The aim was to find, among 10 crystals that contain calcium, a crystal with a minimum direct gap of 13.5 eV within 0.4 eV. Calculations used GLLB-SC in GPAW 26.7.0, one candidate after another. The structures used here had been relaxed with PBEsol. For each candidate, the table gives the known mean atomic mass.

| candidate | mean atomic mass (u) |
|---|---|
| BaCa2As2 (P-3m1) | 73 |
| CaSb2O6 (P-31m) | 42 |
| CaF2 (fluorite) | 26 |
| CaO (rock salt) | 28 |
| CaHf2PbO6 (P4/mmm) | 70 |
| CsCaF3 (cubic perovskite) | 46 |
| CaLiAlF6 (P-31c) | 21 |
| CsCaH3 (cubic perovskite) | 35 |
| Ca2BrN (R-3m) | 44 |
| CaTe (rock salt) | 84 |

We guided the choice by a trend seen in earlier results for crystals that contain calcium. Those with a higher mean atomic mass mostly show a smaller minimum direct gap.

1. The first calculation, for CaTe, gives 4.1 eV.
2. To raise the result, we chose CsCaH3, whose mean atomic mass is lower (35 u). This gives 6.5 eV.
3. The result falls short of the target. CaLiAlF6, with its lower mean atomic mass of 21 u, gives 13.8 eV.

This crystal meets the target of 13.5 eV, and the search ends.